Our aim was to identify, among 10 crystals that contain sulfur, a crystal with a density of 6.252 g/cm³ to within 0.200 g/cm³. Each candidate's density was calculated in turn with PBE in VASP. We started from the known mean atomic mass of all candidates, given in the table below.

```
candidate	mean atomic mass (u)
In2TeS (P4/mmm)	97
AlGa2InS6 (R3)	47
Li2TiCu2S4 (Cm)	35
Ni3GeS4O (P-6m2)	44
Al5AgS8 (F-43m)	36
Co2SeS (P-6m2)	57
TiSnS4 (P-4m2)	49
Cd4SeS3 (P-43m)	78
Mg4TeSe2S (P3m1)	52
Pb6SeS5 (C2/m)	124
```

Since earlier work on crystals that contain sulfur found that a higher mean atomic mass usually accompanies a higher density, the candidates were chosen with this in mind.

We began with Pb6SeS5 and obtained a density of 7.485 g/cm³. Since the value lay above the target, the next candidate was In2TeS, which has a lower mean atomic mass of 97 u, and its calculation returned 6.319 g/cm³. This is the crystal that was sought, so the search ended here after two runs.